### Choice of biaxial strain in the (0001) plane for a set minimum direct gap of Ga5As4P (R3m)

This entry seeks the biaxial strain in the (0001) plane at which Ga5As4P (R3m) has a minimum direct gap of 0.589 eV. A deviation of 0.010 eV is accepted. The runs use PBE+D3(BJ) in CP2K 2026.2. The crystal structures had been relaxed beforehand with PBEsol. The permitted settings are 0, +0.5, +1 and +1.5 %. Runs at other settings are not possible.

At 0 % the result is 0.630 eV. The opening run used the extreme setting at one end. Its value lay above the target. The remaining candidates all lie on one side of it. Of these, +1 % comes next. It yields 0.511 eV. A straight line through the last two runs reaches the target at about +0.34 %. The nearest available setting is +0.5 %. It gives 0.590 eV. The tolerance is met. The search is complete after three runs.